### The longitudinal speed of sound of crystals of three elements and the search for a wanted value

Among 10 crystals of three elements, we look for one whose longitudinal speed of sound comes to 4.3 km/s within 0.1 km/s, calculating the longitudinal speed of sound with MACE-MPA-0 in MACE for one candidate after another.

As a starting point, the following table lists the mean nearest-neighbour distance for each candidate, as known from earlier calculations.

```
candidate	structure	mean nearest-neighbour distance (Å)
GdAuSn	half-Heusler	2.9390
ScCuTe2	P3m1	2.6655
Ge4Te3S	R3m	2.6793
FeCoNi2	Pmma	2.5037
Pt2SiGe	P2_1/c	2.4653
CdHg2S3	Imm2	2.5843
Gd3GaO6	R3	2.1244
FeCo2Ni	P4/mmm	2.5051
Hf3WO8	Cmmm	2.0931
Mn2Co3Ni3	P-4m2	2.5123
```

Earlier results for crystals of three elements show that those with a larger mean nearest-neighbour distance mostly have a lower longitudinal speed of sound. This guides the choice among the candidates.

The first candidate is CdHg2S3, whose longitudinal speed of sound comes out as 3.3 km/s. The value is below the target, and the next candidate is therefore Pt2SiGe, whose mean nearest-neighbour distance of 2.4653 Å is smaller. Its result is 4.3 km/s. This is the crystal that was sought, and the search ends here.